The question is which of 12 crystals that contain cadmium has a volume per atom of 24.892 Å³, to within 0.700 Å³. To answer it, we calculate the volume per atom candidate by candidate, using optPBE-vdW in VASP 6.6.1. The mean atomic mass is already known for every candidate. Here it is:

\begin{tabular}{lrr}
\hline
candidate & structure & mean atomic mass (u) \\
\hline
CdSiN2 & R-3m & 42.1 \\
CdGeN2 & R-3m & 53.3 \\
MnCdO3 & I4/mcm & 43.1 \\
MgCdSe2 & R3m & 73.7 \\
VCdO3 & I4/mcm & 42.3 \\
CdTiO3 & I4/mcm & 41.7 \\
Be5CdTe6 & P31m & 76.9 \\
CdCN2 & R-3m & 38.1 \\
Mg2ZnCdO4 & P3m1 & 36.3 \\
HfCdO3 & I4/mcm & 67.8 \\
ZnCdTe2 & P3m1 & 108.2 \\
ZnCd2Se3 & I2\_12\_12\_1 & 87.9 \\
\hline
\end{tabular}

Earlier results for crystals that contain cadmium show that those with a higher mean atomic mass mostly have a larger volume per atom. We use this to guide our choice.

First we calculate CdSiN2 and get a volume per atom of 16.112 Å³. Since the result is too low, the next candidate should have a higher mean atomic mass. We take HfCdO3 (67.8 u) and get 13.110 Å³. Here the rule of thumb fails, since HfCdO3 gives a value further from the target. The mean atomic mass is not all that matters, so we keep searching. We are below the target, which points to a higher mean atomic mass. The next candidate is ZnCd2Se3, with a mean atomic mass of 87.9 u, and it gives 25.003 Å³. This is the one we were after, with the target of 24.892 Å³ met, and the search ends after three runs.